Which pressure gives HfPdWSi (Pmmm) a lattice parameter a of 3.4625 Å, within 0.0030 Å? Runs with PBE in the unnamed code settle it. Only 0, 2.5, 5 and 10 GPa are available as settings for the runs.

The run at 0 GPa comes first and returns 3.4876 Å. The value so far is too high. Since pressure usually shortens the lattice parameters, the next setting is 2.5 GPa, which gives 3.4702 Å. The value moved toward the target without reaching it. Going further, to 10 GPa, gives 3.4223 Å. With the target bracketed by 2.5 GPa and 10 GPa, the next setting is 5 GPa, which gives 3.4535 Å. Neither 2.5 GPa nor 5 GPa, two neighbouring settings, gives a result within the tolerance, although 3.4625 Å lies between their results. 2.5 GPa comes closest with 3.4702 Å. The interpolated setting is about 3.7 GPa.